**Searching films that contain chlorine for a given electron affinity**

This page records a search among 11 films that contain chlorine for an electron affinity of 4.960 eV (tolerance 0.100 eV). Each candidate was calculated individually with LDA as implemented in VASP. The geometries were taken from an earlier relaxation performed with r2SCAN.

The band gap of each candidate is known from earlier calculations and is listed in the table below.

```
candidate       crystal structure                     film  band gap (eV)
CuAgCl2(001)                    –  11 Å, Cu at the surface           0.33
LiAgCl2(10-10)               R-3m                    6.4 Å           1.20
AgCl(001)                       –  11 Å, Ag at the surface           0.86
CsAgCl2(001)                 Cmcm                    5.5 Å           2.70
RbK2Cl3(010)                 Immm                    9.5 Å           4.68
Rb2PdCl6(111)               Fm-3m                   22.8 Å           1.17
KCl(110)                CsCl type                   10.6 Å           4.13
RbCl(001)               rock salt                    6.7 Å           4.59
YClO(100)                  P4/nmm                    5.8 Å           3.71
Rb2TeCl6(111)               Fm-3m                   12.2 Å           2.53
NaAgCl2(001)                    –  11 Å, Na at the surface           1.57
```

Earlier results for films that contain chlorine show that those with a larger band gap mostly have a smaller electron affinity. This tendency guides the choice of the next candidate.

A first calculation on CuAgCl2(001) yields 5.274 eV.

As the result exceeds the target, the search moves to a larger band gap. The next candidate, AgCl(001) (0.86 eV), yields 4.994 eV.

This crystal meets the target within the tolerance and is the one sought.